# Search for a target minimum direct gap among crystals that contain germanium

The aim is to find which of 13 crystals that contain germanium has a minimum direct gap of 2.4 eV, within 0.1 eV. The minimum direct gap is calculated for one candidate at a time with r2SCAN+rVV10 in the unnamed code. Values of volume per atom from earlier calculations are available for all candidates and are given below.

```
candidate	volume per atom (Å³)
GeSe2 (P6_222)	34.11
GeSn2N4 (I-42d)	13.24
Cu2GeTeS2 (Imm2)	20.57
GeS (Pnma)	21.17
Sc2Ge2O5 (P-3m1)	12.84
InGeBi3Te7 (P3m1)	32.75
TiGeO3 (cubic perovskite)	11.37
Ge2Sb2Te5 (P-3m1)	29.95
ThGeO4 (I4_1/amd)	14.28
ZrGe3O8 (Cmmm)	10.14
GeBiSb3S7 (P3m1)	23.90
HfTa2GeO8 (Pmm2)	11.45
Si5Ge (P3m1)	20.42
```

In selecting candidates, use was made of the observation that crystals that contain germanium with a larger volume per atom mostly have a smaller minimum direct gap, according to earlier results.

The first calculation, for GeBiSb3S7, yields a minimum direct gap of 0.6 eV. To raise the result, a candidate with a smaller volume per atom is selected: HfTa2GeO8 (11.45 Å³), giving 1.5 eV. Since the result is too low, ZrGe3O8 is chosen next for its smaller volume per atom of 10.14 Å³. Its calculated value is 2.7 eV. To lower the result, a candidate with a larger volume per atom is selected: TiGeO3 (11.37 Å³), giving 2.4 eV. Its value lies within the tolerance, and it is thus the crystal sought.